At which pressure does LiHgB2C2 (P-3m1) have a density of 6.74 g/cm³? Tolerance 0.03 g/cm³. Runs use PBE+D4 in CP2K. We can compute at 0, 2, 4, 6 and 8 GPa and at no other settings.

Run 1, at 4 GPa, gives 7.07 g/cm³. Value too high at this point. Pressure raises the density, so we try 2 GPa next. The run gives 6.91 g/cm³. From a straight line through the last two results: about -0.1 GPa. Nearest setting, 0 GPa, gives 6.74 g/cm³. This meets the target of 6.74 g/cm³. Done after three runs.